### Finding the strain along [001] under uniaxial stress at which BaNi2As2 (I4/mmm) reaches the wanted transverse strain

This report tracks a search for the strain along [001] under uniaxial stress that brings the transverse strain of BaNi2As2 (I4/mmm) to 0.3 % within 0.1 %, using PBE in VASP 6.6.1. Only the settings -2, -1, +1 and +2 % are available for runs.

We start at −2 % and obtain 0.7 %. The value so far is too high. Since a crystal that is stretched in one direction usually shrinks across it, the next run used −1 %, which gave 0.3 %. The result meets the target of 0.3 % within tolerance, and the search is complete.